Which of the crystals that contain zinc has the wanted elastic constant C11

Which of these 9 crystals that contain zinc comes to an elastic constant C11 of 86.13 GPa, within 8.00 GPa? Each is calculated in turn with MACE-MPA-0+D3(BJ) using MACE 0.3.16. The candidates and their volumes per atom, as found in earlier calculations, are these:

| candidate | structure | volume per atom (Å³) |
|---|---|---|
| Zn3CdO4 | P-43m | 13.14 |
| ScZnInO4 | R3m | 12.83 |
| ZnAl2SnO6 | P-3m1 | 11.16 |
| HfZnO3 | R3c | 11.71 |
| MgZnSn2O6 | R3 | 11.55 |
| MgZn2Se3 | P3m1 | 23.97 |
| CsZnCl3 | cubic perovskite | 24.92 |
| MgZn4O5 | R3m | 12.11 |
| MgZnSe2 | P3m1 | 24.46 |

The choice of candidate follows a pattern seen earlier for crystals that contain zinc. Where the volume per atom is larger, the elastic constant C11 is mostly lower.

For MgZnSn2O6, calculated first, the result is 283.88 GPa. This is too high, so a crystal with a larger volume per atom is next: CsZnCl3, with 24.92 Å³. It gives 63.72 GPa. A straight line through the last two results puts the target at a volume per atom of about 23.56 Å³. Of the remaining candidates, MgZn2Se3 comes nearest, with 23.97 Å³, and it gives 89.24 GPa. The search stops here, since this crystal meets the requirement. It took three runs.